### Finding the pressure that gives Ba2TiRuO6 (P4/mmm) a chosen volume per atom

The aim is to find the pressure at which the volume per atom of Ba2TiRuO6 (P4/mmm) reaches 12.951 Å³, within 0.020 Å³. Calculations with CHGNet 0.3.0 in the chgnet package answer this. Each calculation must use one of the settings 0, 2, 4 and 6 GPa. Settings outside this list are not available.

At 2 GPa, the result is 13.085 Å³.

It is known that pressure lowers the volume per atom. With the current value too high, this fixes the side on which the next setting lies. The run at 6 GPa gave 12.808 Å³.

Following a straight line through the two latest results, the target should lie near 3.9 GPa. The run is made at 4 GPa and yields 12.940 Å³.

This result lies within the tolerance, so the search ends here.